The mean nearest-neighbour distance of InSb (zinc blende) is to reach 2.7489 Å, within 0.0090 Å, by choice of the share of In replaced by Ga. Runs use r2SCAN in VASP 6.6.1. Runs are possible only at the following settings: 0, 25, 50, 75 and 100 %.

Starting at 100 % gives 2.6557 Å. Because the first run, at the end of the range, already came out too low, the search moves to the remaining side and continues with 50 %: 2.7197 Å. Taking the last two runs as a straight line, the target falls at about 27 %. The closest setting available, 25 %, yields 2.7449 Å. This is within the tolerance. The search is complete after three runs.